The question is at which biaxial strain in the (001) plane the volume per atom of SrLi2Ga2 (I4/mmm) equals 21.98 Å³, to within 0.05 Å³. It is answered by PBEsol calculations carried out in VASP. Runs are available only at the following settings: 0, +1, +2 and +3 %.

The first run is made at +3 % and gives 22.28 Å³. Because stretching a crystal usually gives it more volume, and the value obtained so far is too high, the search moves to +2 %. This run gives 21.96 Å³. This is within the tolerance, and the search ends.